Which of 11 films that contain zinc has a work function of 4.43 eV, within 0.03 eV? To answer this, PBE calculations are run in Quantum ESPRESSO 7.5 on one candidate after another. For each candidate, the mean nearest-neighbour distance is already known from earlier calculations. These values are listed below.

```
candidate,crystal structure,film,mean nearest-neighbour distance (Å)
Ti2ZnPd(110),P4mm,6.8 Å,2.636
ZnCd(11-20),WC type,8.7 Å,2.741
Ti2ZnPt(110),P4mm,4.6 Å,2.597
Mg3Zn2O5(100),C2/m,8.7 Å,1.998
ZnCo(10-10),P6/mmm,7.1 Å,2.448
Zn2NiCu(110),P4/mmm,5.8 Å,2.492
ZnNi(110),P4/mmm,3.8 Å,2.452
ZnCu(110),CsCl type,18.8 Å,2.555
LaZn2InAs(100),P4/nmm,4.7 Å,2.799
Zn3CuAg(11-20),P3m1,4.2 Å,2.542
SrZnPdSi2(100),I-4m2,4.3 Å,2.530
```

The choice was guided by a trend seen in earlier results for films that contain zinc, namely that a larger mean nearest-neighbour distance mostly comes with a smaller work function.

The search begins with Ti2ZnPt(110), for which the calculation gives 4.27 eV. With the result too low, SrZnPdSi2(100) is chosen next for its smaller mean nearest-neighbour distance of 2.530 Å. It gives 3.11 eV. The result for SrZnPdSi2(100) moved away from the target, contrary to the rule of thumb, which shows that the mean nearest-neighbour distance is not the only factor. The search nevertheless continues. With the result too low, ZnCo(10-10) is chosen next for its smaller mean nearest-neighbour distance of 2.448 Å. It gives 4.57 eV. By a linear estimate from the last two runs, the target lies at a mean nearest-neighbour distance of about 2.456 Å. The calculation for the nearest remaining candidate, ZnNi(110) with 2.452 Å, gives 4.41 eV. With this result the search is complete: this crystal is the one that was looked for, and it took four runs to find it.